Search among crystals of space group Imm2 for a wanted band gap

Question: which of 11 crystals of space group Imm2 has a band gap of 0.61 eV, within 0.10 eV? The band gap is calculated for one candidate at a time with rSCAN in VASP.

Volume per atom of each candidate, from earlier calculations:

```json
[
  {"candidate": "Zn5TeSeS3", "volume per atom (Å³)": 21.81},
  {"candidate": "GeSn", "volume per atom (Å³)": 28.97},
  {"candidate": "BaSrZr2O6", "volume per atom (Å³)": 14.36},
  {"candidate": "Al2GaSbP2", "volume per atom (Å³)": 23.04},
  {"candidate": "ScAlInN3", "volume per atom (Å³)": 10.82},
  {"candidate": "BaSrRu2O6", "volume per atom (Å³)": 12.55},
  {"candidate": "AlGa2As3", "volume per atom (Å³)": 22.84},
  {"candidate": "AlGa2N3", "volume per atom (Å³)": 11.04},
  {"candidate": "AlGa2P3", "volume per atom (Å³)": 20.29},
  {"candidate": "AlGa2Sb3", "volume per atom (Å³)": 29.14},
  {"candidate": "YAlInN3", "volume per atom (Å³)": 11.93}
]
```

Among crystals of space group Imm2, those with a larger volume per atom have mostly had a smaller band gap in earlier results. The choice follows this trend.

The first candidate, AlGa2N3, gives 2.98 eV.

Since the value is above the target, AlGa2As3 follows, with its larger volume per atom of 22.84 Å³. It gives 1.40 eV.

Linear estimate from the last two results: volume per atom about 28.74 Å³. Closest remaining candidate GeSn (28.97 Å³) gives 0.00 eV.

Since the value is below the target, Al2GaSbP2 follows, with its smaller volume per atom of 23.04 Å³. It gives 1.06 eV.

Search ended without a match after four runs. From the results so far and the search rule, the wanted crystal should have a volume per atom between 23.04 Å³ and 28.97 Å³, but no untried candidate falls in that range. Closest result: Al2GaSbP2, at 1.06 eV.